Among crystals that contain hafnium: a crystal with a target elastic constant C44

An elastic constant C44 of 36.4 GPa is wanted, within 4.0 GPa. The candidates are 12 crystals that contain hafnium. Each is calculated in turn, with PET-OMAD-S in UPET 0.3.1. The formation energy of each candidate is known from earlier calculations. The values are listed below.

| candidate | formation energy (eV/atom) |
|---|---|
| HfZnAu2 (Heusler) | -0.468 |
| Zr2HfC3 (I4/mmm) | -0.957 |
| Zr3Hf (Cu3Au type) | 0.037 |
| SrHf2W2S6 (P4/mmm) | -1.049 |
| HfTi7S8 (P-6m2) | -1.650 |
| HfPtSi (half-Heusler) | -1.046 |
| Hf2Si (I4/mcm) | -0.797 |
| Hf2Cu (I4/mmm) | -0.157 |
| ZrHfTi2Nb2N6 (P3m1) | -1.686 |
| HfCdAu2Sn2 (R3m) | -0.284 |
| Hf3Si5C8 (P-4) | -0.048 |
| ScHfRu2 (P4/mmm) | -0.692 |

The choice is guided by earlier results for crystals that contain hafnium. In these, a higher formation energy mostly went with a lower elastic constant C44. The first candidate is Zr2HfC3. Its elastic constant C44 comes out as 114.5 GPa. Too high a value is found. Next comes Zr3Hf, whose formation energy is higher, at 0.037 eV/atom. The result is 38.5 GPa. The crystal sought has therefore been found.